# Strain along [100] under uniaxial stress as a handle on the volume per atom of CoAuSi2 (Pmn2_1)

For CoAuSi2 (Pmn2_1), the task is to tune the strain along [100] under uniaxial stress until the volume per atom is 14.242 Å³ to within 0.008 Å³. The calculations were done with PBE in VASP. Runs are limited to -3.6, -2.4, -1.2 and 0 %, and no other settings are available.

The first setting tried is 0 %, which gives 14.305 Å³.

The value so far is too high. Since stretching a crystal usually gives it more volume, the next setting to try is -1.2 %, which gave 14.266 Å³.

From the last two runs, a linear estimate gives about -1.9 %. The next run is at -2.4 %, the closest setting available, and it gives 14.227 Å³.

No setting hits the target here. -2.4 % and -1.2 % are neighbours, and 14.242 Å³ lies between their results, but neither lands within the tolerance. The closest is -2.4 %, with 14.227 Å³. A straight line between the two results reaches 14.242 Å³ at about -1.9 %.